# A search of crystals of two elements for a given melting point

The task is to find a crystal with a melting point of 2577.00 K, within 70.00 K, among 12 crystals of two elements. The melting point of each candidate is computed separately with r2SCAN in VASP. Melting points come from a machine-learned potential, with a correction to r2SCAN.

The table lists the Debye temperature of every candidate, taken from earlier calculations.

```
candidate             elastic Debye temperature (K)
InPt3 (Cu3Au type)                              264
InSb (zinc blende)                              204
LaAl2 (cubic Laves)                             377
CaO (rock salt)                                 678
Al2Pt (antifluorite)                            307
HgS (wurtzite)                                  159
HfIr3 (Cu3Au type)                              384
Al2Au (antifluorite)                            310
MgRh (CsCl type)                                410
CdS (wurtzite)                                  217
KBr (rock salt)                                 179
PbSe (rock salt)                                205
```

Earlier results for crystals of two elements show that those with a higher Debye temperature mostly have a higher melting point. This guides the choice of the next candidate.

We begin with CdS and obtain 1554.14 K. This is too low, so a crystal with a higher Debye temperature is tried next: HfIr3, whose Debye temperature is 384 K. It gives 2586.11 K. The condition is satisfied, and the search is complete after two runs.